The task is to find the strain along [11-20] under uniaxial stress at which the band gap of AlN (wurtzite) reaches 4.95 eV, within 0.01 eV. This is answered by calculations with mBJ in VASP. Before these calculations, the structures were relaxed with PBE. Only the settings 0, +1.2, +2.4 and +3.6 % are available for the runs.

A first run is made at +2.4 %. It gives 5.04 eV.

The value is too high, but the direction in which to move is not yet known. A second run is therefore made at +3.6 %, giving 4.95 eV.

This lies within the tolerance of the target value, and no further runs are needed.